Which of 12 crystals of four elements has a volume per atom of 22.90 Å³, within 0.70 Å³? To find out, the volume per atom was calculated for one candidate after another with PET-OMAD-S in UPET. The mean atomic mass of each candidate is already known and is listed in the table below.

\begin{tabular}{lr}
\hline
candidate & mean atomic mass (u) \\
\hline
TiPd3Si3Ge (Pm) & 65.5 \\
ZrV3CN3 (Amm2) & 37.3 \\
HfTiGe2O8 (Immm) & 41.6 \\
Ag4SiGeSb4 (Amm2) & 101.9 \\
KNa3Mg4Sb4 (I4mm) & 57.7 \\
Ga3In2As4N (R3m) & 75.3 \\
AlIn2BN4 (Cm) & 40.4 \\
Ca6AsPCl6 (P4/mmm) & 39.9 \\
Ba2TiSnO6 (P4mm) & 53.7 \\
ZnCd2TeS2 (P3m1) & 80.3 \\
Cs2CdPbBr6 (Pmm2) & 106.5 \\
Hf3TiAl2C2 (P-3m1) & 82.7 \\
\hline
\end{tabular}

Among crystals of four elements, previous results show that the volume per atom is mostly larger where the mean atomic mass is higher, so the choice was guided by the mean atomic mass.

The calculation for Cs2CdPbBr6, the first candidate, gives 36.84 Å³. Since the result is too high, I moved to TiPd3Si3Ge, whose mean atomic mass is lower at 65.5 u, and this gives 14.92 Å³. Based on a straight line through the last two results, the mean atomic mass needed is about 80.4 u. The closest remaining candidate is ZnCd2TeS2 (80.3 u), giving 25.71 Å³. A linear estimate based on the last two results suggests a mean atomic mass of about 76.4 u. Of the remaining crystals, Ga3In2As4N (75.3 u) lies nearest to this, and its result is 22.50 Å³. This is within the tolerance, so this crystal is the one that was being looked for.